The goal here is to find the biaxial strain in the (0001) plane at which Ti4C3N (R-3m) has a volume per atom of 10.018 Å³, within 0.020 Å³. We answer this with PBE, using Quantum ESPRESSO. You may choose only among -0.75, 0, +0.75 and +1.5 %, since no other settings can be run.

We start at -0.75 %. This gives 9.909 Å³. To correct a value that is too low, we use the fact that stretching a crystal usually gives it more volume. This leads to 0 %, and the run gives 10.021 Å³. This is within the tolerance, so the search ends after two runs.